Picking one of the crystals that contain selenium by its band gap

Among 16 crystals that contain selenium, I looked for one with a band gap of 2.13 eV to within 0.09 eV. The calculations were done with mBJ in VASP, one candidate at a time. I should mention that the geometries were relaxed with PBE before these calculations were done. We already know the mean atomic mass of all the candidates. They are listed here:

```
candidate           mean atomic mass (u)
Ga2SeS (Pmn2_1)                       63
CsInTeSe (Fmmm)                      114
Li2HfWSe6 (R3)                        85
Cu2HgSiSe4 (I-4)                      84
ZnSe (wurtzite)                       72
Mg2Hg2Te3Se (Pmm2)                   114
KNbSe3 (R3m)                          74
KNaPt4Se3S3 (Cm)                      98
Si2GeSn3Se12 (P1)                     80
ZrHfSe4 (P2_1/m)                      98
Hg2SnSe4 (I-4)                       119
SiSe2 (I-42d)                         62
GaIn2BiSe6 (R3)                       98
Cd2HgSe3 (Imm2)                      110
Zn4CdSe4S (Imm2)                      72
Ga2Ag2SeS3 (C2)                       66
```

For crystals that contain selenium, earlier results suggest that the mean atomic mass and the band gap mostly move in opposite directions: a higher mean atomic mass tends to mean a smaller band gap. I chose the candidates with this in mind.

The first candidate was Mg2Hg2Te3Se, with a band gap of 1.19 eV. Too low, so the search moved to a lower mean atomic mass. The next candidate, Li2HfWSe6 with 85 u, gave 0.57 eV. The result for Li2HfWSe6 did not follow the rule of thumb and moved away from the target. The mean atomic mass is clearly not the only thing that matters, so I kept going. Since the result is below the target, I moved to a lower mean atomic mass and took SiSe2 (62 u), which gave 3.06 eV. The result lies above the target. The next candidate was Cu2HgSiSe4, with a higher mean atomic mass of 84 u, and it gave 0.69 eV. That is too low, so the next candidate has a lower mean atomic mass: Ga2Ag2SeS3, with 66 u. It gave 1.90 eV. Drawing a straight line through the last two results, the target should lie near a mean atomic mass of 63 u. The closest remaining candidate is Ga2SeS (63 u), which gave 2.20 eV. Since that is close enough to 2.13 eV, this crystal is the one the search was meant to find, and the search ends after six runs.